This section looks for the pressure that gives NaAs (P2_12_12_1) a lattice parameter a of 5.9879 Å, allowing a tolerance of 0.0100 Å. The calculations were carried out with PET-OMat-S in UPET. The calculations were limited to the settings 0, 1, 2, 3 and 4 GPa. Any answer therefore refers to one of these values rather than to a point in between.

The first run, at 0 GPa, gives 6.0596 Å. It is known that pressure usually shortens the lattice parameters. As the result up to this point was too high, this pointed towards 1 GPa, which gave 5.9856 Å. As this falls within the tolerance, no further runs were needed.